**Adjusting share of O replaced by N to reach a specified maximum gap near the Fermi level in ZnO (wurtzite)**

The aim is to find the share of O replaced by N at which ZnO (wurtzite) has a maximum gap near the Fermi level of 0.89 eV, within 0.02 eV. Each run is an r2SCAN calculation in the unnamed plane-wave code. Before these calculations, all structures were relaxed with PBEsol. The choice of setting is restricted to 0, 4.17, 6.25 and 12.5 %.

Run 1, at 6.25 %: 1.01 eV. Since one run cannot show the direction, and the value is above the target, the next run is at 12.5 %. It yields 0.88 eV. This is within the tolerance, and the search ends after two runs. An interpolation between the runs gives about 12.02 % for exactly 0.89 eV.